# Selection of a crystal with a chosen estimated Vickers hardness from crystals of space group Imm2

This search runs through 10 crystals of space group Imm2 to find an estimated Vickers hardness of 3.29 GPa, allowing 0.10 GPa. Calculations with MACE-MPA-0 in MACE 0.3.16 are done for one crystal at a time. Values of the bulk modulus from earlier calculations are given below for all candidates.

| candidate | bulk modulus (GPa) |
|---|---|
| AlIn2AsN2 | 100 |
| Al3SbAs2 | 68 |
| AlGa6Sb7 | 50 |
| AlGaInN3 | 157 |
| AlGa3InSb5 | 48 |
| Ga3In2Sb5 | 45 |
| AlGaInP3 | 83 |
| AlGaInAs3 | 62 |
| Ga3AsP2 | 78 |
| GaIn2Sb2P | 49 |

Earlier results for crystals of space group Imm2 show that those with a higher bulk modulus mostly have a higher estimated Vickers hardness. This guides the choice.

1. The first candidate is AlGaInP3. Its estimated Vickers hardness comes out as 5.99 GPa.
2. A value above the target calls for a lower bulk modulus. The choice is GaIn2Sb2P, whose bulk modulus is 49 GPa, and its result is 3.23 GPa.

This crystal fulfils the condition. The search ends after two runs.